Finding the right biaxial strain in the (001) plane for the volume per atom of Si2GeSn (Pmm2)

At what biaxial strain in the (001) plane does the volume per atom of Si2GeSn (Pmm2) reach 24.35 Å³, within 0.02 Å³? Calculations with GFN1-xTB in tblite 0.8.0 answer the question. The calculations could be run only at -2.4, -1.6, -0.8 and 0 %.

The first run, at 0 %, gives 24.66 Å³. A known effect guides the next step: stretching a crystal usually gives it more volume. The value so far is too high. So the search moves to -0.8 %. That run gives 24.51 Å³. A linear estimate from the last two runs puts the target near -1.65 %. We run at -1.6 %, the nearest setting. The result is 24.34 Å³. That counts as a match for 24.35 Å³. The search stops after three runs.